## The biaxial strain in its plane at which GeSnSe2 (single layer) attains a chosen band gap

We next determine the biaxial strain in its plane that gives GeSnSe2 (single layer) a band gap of 1.611 eV, within 0.030 eV, through a series of HSE06 calculations in VASP 6.6.1. The geometries used throughout were relaxed beforehand with PBEsol, a different method from the one used for the properties. Runs are available at 0, +1, +2 and +4 % and at no other settings.

A first run at 0 % returns 1.246 eV.

Because the first run was already at a limit of the range and came out too low, the remaining choices all fall on one side. +1 % was next in line and produced 1.400 eV.

A straight line through the last two runs reaches the target at about +2.4 %. The nearest available setting is +2 %, which gives 1.548 eV.

Since the previous step had not gone far enough, we moved further in the same direction, to +4 %, which gives 1.703 eV.

None of the settings gives a result within the tolerance. The target, 1.611 eV, falls between the results for +2 % and +4 %, which sit next to each other in the list. Of these, +2 % comes closer, with 1.548 eV, while a straight-line estimate between the two gives about +2.8 %.